### How the biaxial strain in the (001) plane must be set to reach the wanted band gap in LiAlO2 (P4_12_12)

We seek the biaxial strain in the (001) plane at which LiAlO2 (P4_12_12) has a band gap of 4.691 eV (tolerance 0.005 eV). The band gap is calculated with PBE, using SIESTA 5.4.2. Structural relaxation had been carried out beforehand with PBEsol. The available settings are -0.5, 0, +0.5 and +1 %. Runs cannot be performed anywhere else.

A first calculation at +1 % yields 4.656 eV. Since the first run was already at an end of the range and came out too low, all remaining settings lie on one side. 0 % is next and gives 4.727 eV. A straight line through the two latest results meets the target near +0.51 %, so the next run is at +0.5 %: 4.692 eV. That lies within the tolerance, and the search is complete after three runs.

The table below lists every run described above, in the order in which it was carried out.

<table>
<tr><th>strain (%)</th><th>band gap (eV)</th></tr>
<tr><td>1</td><td>4.656</td></tr>
<tr><td>0</td><td>4.727</td></tr>
<tr><td>0.5</td><td>4.692</td></tr>
</table>